### Control of the in-plane stress of Ca2FeClO3 (P4/nmm) by biaxial strain in the (001) plane

We sought the biaxial strain in the (001) plane at which the in-plane stress of Ca2FeClO3 (P4/nmm) reaches -2.0 GPa, within 0.4 GPa, using r2SCAN calculations in VASP. The accessible settings are restricted to -2, -1, +1 and +2 %.

A first calculation at +2 % yielded 3.7 GPa. So far the result is too high. It is known that more stretching needs more tensile stress. The search therefore moves to +1 %. There the value is 2.0 GPa.

A straight line through the last two runs reaches the target at about -1.4 %. The nearest available setting is -1 %, which gave -2.1 GPa. This meets the tolerance. In total, the search required three runs.